The question is which biaxial strain in its plane gives SnSe (single layer) an ionisation energy of 4.27 eV, to within 0.03 eV, and it is answered by PBEsol calculations in VASP 6.6.1. Here the available settings are -2, -1, 0, +1 and +2 %, and results exist for no others.

Starting at 0 %, the result is 4.21 eV. This is too low, and with a single run it is not clear which way to go, so a second run is made at -2 %. It gives 3.99 eV. Drawing a straight line through the last two results, we expect the target near +0.5 %. We therefore run at +1 %, the closest available setting, and obtain 4.34 eV. Although 4.27 eV falls between the results for the neighbouring settings 0 % and +1 %, neither of them comes within the tolerance, so the search ends without a match. Of the two, 0 % comes closest with 4.21 eV, and interpolating linearly between them puts the target near +0.5 %.